**Determination of the pressure that gave CaZnTeSe (R3m) the wanted mean nearest-neighbour distance**

Calculations with PBE in SIESTA were run to find the pressure that brought the mean nearest-neighbour distance of CaZnTeSe (R3m) to 2.813 Å within 0.004 Å. Only the settings 0, 1.5, 3 and 6 GPa were available for runs.

At 0 GPa, the initial run yielded 2.853 Å. Because pressure usually brings the atoms closer together, and because the value so far was too high, the search continued with 1.5 GPa. This run gave 2.832 Å.

The last two runs, joined by a straight line, indicated about 2.9 GPa. At 3 GPa, the closest available, the result was 2.811 Å. This satisfied the target value, 2.813 Å, within the tolerance. The search was stopped after three runs.

The runs described above are listed below in the order in which they were carried out.

| pressure (GPa) | mean nearest-neighbour distance (Å) |
|---|---|
| 0 | 2.853 |
| 1.5 | 2.832 |
| 3 | 2.811 |